This section searches 10 crystals of space group Immm for one whose maximum zone-centre phonon frequency without LO shift is 223.1 cm⁻¹, within 20.0 cm⁻¹. Each candidate is calculated in turn with PET-OMat-S in UPET 0.3.1. Earlier calculations provide the bulk modulus for every candidate, as listed in the table.

| candidate | bulk modulus (GPa) |
|---|---|
| La5As4P | 64.1 |
| Ti3CN2 | 254.6 |
| Y2Se3 | 41.3 |
| Hf3CN2 | 247.6 |
| Zr3CN2 | 232.9 |
| ZrTi2N3 | 247.4 |
| Ni2Cu3 | 167.3 |
| Sc2AlP3 | 93.5 |
| AgW3 | 230.9 |
| Zr3Ti4N7 | 249.4 |

For crystals of space group Immm, earlier results indicate that the bulk modulus and the maximum zone-centre phonon frequency without LO shift tend to rise together: a higher bulk modulus mostly means a higher maximum zone-centre phonon frequency without LO shift. The choice of candidates follows this.

1. For the first candidate, Sc2AlP3, the calculated maximum zone-centre phonon frequency without LO shift is 337.9 cm⁻¹.
2. The result lies above the target. The next candidate therefore has a lower bulk modulus: Y2Se3, at 41.3 GPa, which gives 196.9 cm⁻¹.
3. A straight line through the last two results puts the target at a bulk modulus of about 51.0 GPa. Of the candidates left, La5As4P comes nearest (64.1 GPa), and it gives 223.6 cm⁻¹.

With this, the search has found the crystal it was looking for after three runs.